The strain normal to the plane of Co3NiSi4 (R3) is to be brought to 1.8 %, within 0.2 %, by adjusting the biaxial strain in the (11-20) plane. All runs use PBEsol in VASP 6.6.1. Only the settings -2, -1, +1 and +2 % are accessible to the calculations.

At +2 %, the initial calculation yields -1.5 %. At this stage the result is too low. It is known that a crystal that is stretched in a plane usually gets thinner across it. The search therefore moves to -1 %, where the value is 0.8 %. The straight line through the previous two results meets the target at about -2.3 %. Taking the nearest available setting, -2 %, the value obtained is 1.7 %. The target is thereby reached within the tolerance, which ends the search after a total of three runs.